**Identifying a crystal with a required band gap among crystals of space group Cm that contain sulfur**

We sought, among 12 crystals of space group Cm that contain sulfur, a crystal with a band gap of 2.80 eV, within 0.07 eV. The band gap was calculated for one candidate at a time with PBE in GPAW. The table below lists the candidates together with their mean atomic mass, which is known in advance.

| candidate | mean atomic mass (u) |
|---|---|
| Ta2SbPS2 | 96.5 |
| Zn3Be3Se2S4 | 42.4 |
| Ag2Bi2Te3S3 | 111.3 |
| Mg3ZnCd2Se3S3 | 58.0 |
| Ga4TeSe2S | 74.6 |
| ZnCd3S4 | 66.4 |
| Zn2Cd2HgSe3S2 | 85.7 |
| Ag2Sb2Te3S3 | 93.8 |
| Ag2As2Te3S3 | 84.5 |
| Sc2GaInS6 | 46.7 |
| Au2As2TeSe2S3 | 92.6 |
| Ge2TeS | 76.2 |

Earlier results for crystals of space group Cm that contain sulfur show that those with a higher mean atomic mass mostly have a smaller band gap, and this trend was used to guide the choice of candidates. The first calculation, for Ge2TeS, yields a band gap of 0.67 eV. Being below the target, this result points to a lower mean atomic mass. Zn3Be3Se2S4, with 42.4 u, was therefore calculated next and gives 2.85 eV. The search thus ends with this crystal, whose value agrees with the target of 2.80 eV within the tolerance.